## Search for a specific formation energy among crystals of space group C2/m

Which of the 12 crystals of space group C2/m has a formation energy within 0.10 eV/atom of -0.76 eV/atom? I calculated the candidates in turn with WC, using SIESTA 5.4.2. The volume per atom of each candidate is known from earlier calculations and is listed below.

\begin{tabular}{lr}
\hline
candidate & volume per atom (Å³) \\
\hline
BiAs6 & 22.105 \\
LuGaO3 & 12.066 \\
TaSb2 & 22.572 \\
Mg2TiGeO6 & 9.579 \\
Nb5Ag3 & 17.471 \\
ZrTi2N3 & 10.332 \\
Ti2Ta3C5 & 10.655 \\
MgCuS2 & 17.029 \\
Ga2InCu3O6 & 11.919 \\
Cs4NiPdSb4 & 36.587 \\
LuAlO3 & 11.319 \\
Ta3Nb2C5 & 11.090 \\
\hline
\end{tabular}

Among crystals of space group C2/m, a larger volume per atom has generally gone together with a higher formation energy in earlier results. The selection here is guided accordingly.

Starting with Ga2InCu3O6, the result is -1.27 eV/atom. Too low, so MgCuS2 was next, as its volume per atom of 17.029 Å³ is larger. The result was -0.76 eV/atom. This crystal is accordingly the one that was being looked for, and no further candidates need to be examined.